For HfTiVN3 (P3m1), we look for the biaxial strain in the (10-10) plane at which the in-plane stress equals 4.57 GPa within a tolerance of 0.90 GPa. The answer is found by running AM05 calculations in SIESTA 5.4.2 at several settings. Because runs are possible only at -1.6, -0.8, +0.8 and +1.6 %, any setting outside this list lies beyond what the data set can address.

Starting at -1.6 %, the value obtained is -9.35 GPa. The result up to here was too low. Given that more stretching needs more tensile stress, the appropriate next setting was +0.8 %, and it gave 4.38 GPa. As this lies within the tolerance of the target, the search ended at this point.